I looked for a minimum direct gap of 1.6 eV, within 0.4 eV, among 11 crystals that contain boron. Each candidate was calculated in turn, using HSE06 in the unnamed plane-wave code. I didn't relax the structures with the method used here. They had been relaxed with r2SCAN+rVV10 beforehand.

These are the known mean atomic masses of the candidates:

| candidate | structure | mean atomic mass (u) |
|---|---|---|
| BN | Fmm2 | 12.4 |
| BN | P6_3/mmc | 12.4 |
| GaB2PN2 | Amm2 | 25.1 |
| GaB2As2P | Amm2 | 45.4 |
| Al3B5P2N6 | P3m1 | 17.6 |
| GaBP2 | P-6m2 | 35.6 |
| BN | P-6m2 | 12.4 |
| AlBN2 | P-3m1 | 16.5 |
| BN | wurtzite | 12.4 |
| Ga3B5P2N6 | P3m1 | 25.6 |
| BN | zinc blende | 12.4 |

Earlier results for crystals that contain boron show that those with a higher mean atomic mass mostly have a smaller minimum direct gap. I used that to pick the next candidate.

I started with BN (Fmm2), which gave 5.9 eV. Too high. Next was GaB2PN2, with a higher mean atomic mass of 25.1 u. The result was 1.7 eV. This one fits, so I stopped here.